Using PBEsol in GPAW, I search for the biaxial strain in the (010) plane that gives PbCl2 (Pnma) a density of 5.96 g/cm³, with a tolerance of 0.01 g/cm³. Calculations can be run at 0, +0.75, +1.5 and +2.25 %, but not at values in between or beyond these.

At 0 %, the first calculation yields 6.05 g/cm³.

At this point the result was too high. It is known that stretching a crystal usually lowers its density, so the next run used +0.75 % and gave 6.01 g/cm³.

A linear estimate from the last two runs puts the target near +1.69 %, so I run at +1.5 %, the closest setting available. It gives 5.96 g/cm³.

This result is close enough to the target of 5.96 g/cm³, and I end the search after three runs.